Among 13 crystals of space group P3m1, a volume per atom of 17.9 Å³, within 0.8 Å³, is sought. Each candidate is calculated in turn with PBE in VASP. The candidates and their known mean atomic mass are as follows.

```
candidate	mean atomic mass (u)
Be2CdO3	29.7
Cd3Se2S	87.9
Y2CdO4	50.6
NiCu3	62.3
MgO	20.2
Li4HgS3	40.6
Be2SeO2	25.8
MgCd3Te4	109.0
CrAl2N3	24.7
CaAlBrCl3	42.2
CdSb2C	92.0
B3N	11.6
GaBi2Sb3S	126.4
```

Within crystals of space group P3m1, earlier results show mean atomic mass and volume per atom mostly rising together, a higher mean atomic mass with a larger volume per atom. This guides the search.

First candidate: B3N. Its volume per atom comes out as 9.5 Å³.

The value falls short of the target, so the next candidate has a higher mean atomic mass. Li4HgS3, at 40.6 u, gives 17.9 Å³.

This is within the tolerance, and the search stops at this crystal after two runs.